Calculations with PBE, run in ABINIT 10.8.3, are made one candidate at a time to find which of 12 films with (111) faces reaches an ionisation energy of 6.855 eV, within 0.200 eV. The table lists the band gap of each candidate, taken from earlier calculations.

| candidate | crystal structure | film | band gap (eV) |
|---|---|---|---|
| CsRbS(111) | – | 9 Å, Cs at the surface | 1.5 |
| RbNaS(111) | – | 9 Å, Na at the surface | 1.6 |
| Rb2S(111) | – | 9 Å, Rb at the surface | 1.7 |
| Sr3H2F4(111) | – | 10 Å, H at the surface | 4.4 |
| Si(111) | diamond | 18.9 Å, H-capped | 0.9 |
| PbF2(111) | fluorite | 10.4 Å | 4.3 |
| RbKS(111) | – | 9 Å, K at the surface | 1.9 |
| Cs2SnCl6(111) | Fm-3m | 6.2 Å | 2.8 |
| SrH2(111) | fluorite | 13.5 Å | 1.4 |
| SrF2(111) | – | 10 Å, F at the surface | 6.3 |
| Sr3Cl2F4(111) | – | 10 Å, Cl at the surface | 5.4 |
| Rb2SnBr6(111) | Fm-3m | 19.1 Å | 1.4 |

Within films with (111) faces, those with a larger band gap have mostly shown a higher ionisation energy in earlier results, and this guides the search.

For Rb2SnBr6(111), the first candidate, the calculated ionisation energy is 6.372 eV.

The value falls short of the target, so the next choice is RbKS(111), whose band gap is larger at 1.9 eV. Its result is 3.304 eV.

Against expectation, RbKS(111) gives a value further from the target, so the band gap is only part of the picture. The search continues. Since the value is too low, we turn to Sr3Cl2F4(111), with a larger band gap of 5.4 eV. The result is 8.591 eV.

A linear estimate based on the last two results points to a band gap of about 4.3 eV, and PbF2(111), the nearest remaining candidate at 4.3 eV, yields 6.730 eV.

At 6.730 eV, PbF2(111) is close enough to 6.855 eV, so the search ends here after four runs.